**Search among crystals of four elements for a target density**

The question was which of 13 crystals of four elements had a density of 4.29 g/cm³, within 0.20 g/cm³. It was answered by PBEsol calculations in VASP 6.6.1, one candidate after another. Known values of mean atomic mass for the candidates are listed below.

```
candidate    structure  mean atomic mass (u)
FeNiSbCl          P3m1                 67.94
ZrHfRu2O8         C222                 49.99
Si5GeSnC5           Pm                 32.65
SrCaMg4Sb4        C2/m                 71.20
ZrHfNb2W2         Imm2                137.20
BaNiPdAs2         P2/m                 90.46
In4B4Sb5As3       Pmm2                 83.51
Zr2Ti2CuAg        P4mm                 74.93
Ga3In3Sb2N4         Cm                 71.10
MgNi4Si2Pb       P-6m2                 65.31
ZrTiRuN3          P3m1                 47.03
MgAlHC          P4/mmm                 16.08
Li4TeSeO8         Amm2                 25.88
```

The choice of the next candidate was guided by earlier results for crystals of four elements: in these, a higher mean atomic mass was mostly found together with a higher density.

First, Ga3In3Sb2N4 was calculated, giving 6.66 g/cm³.

This was too high, so a crystal with a lower mean atomic mass came next: ZrTiRuN3, with a mean atomic mass of 47.03 u. It gave 7.69 g/cm³.

The result for ZrTiRuN3 moved away from the target, against the rule of thumb, so the mean atomic mass was not all that mattered. The search continued. Being too high, this pointed to a crystal with a lower mean atomic mass. The choice was MgAlHC, with 16.08 u, and it gave 2.70 g/cm³.

A linear estimate from the last two results placed the target near a mean atomic mass of 25.94 u. The closest remaining candidate was Li4TeSeO8, at 25.88 u, which gave 3.76 g/cm³.

The straight line through the two latest results met the target at a mean atomic mass of about 30.78 u, and Si5GeSnC5, at 32.65 u, was the nearest candidate left. It gave 4.29 g/cm³.

This crystal satisfied the target within the tolerance, and no further candidates were checked.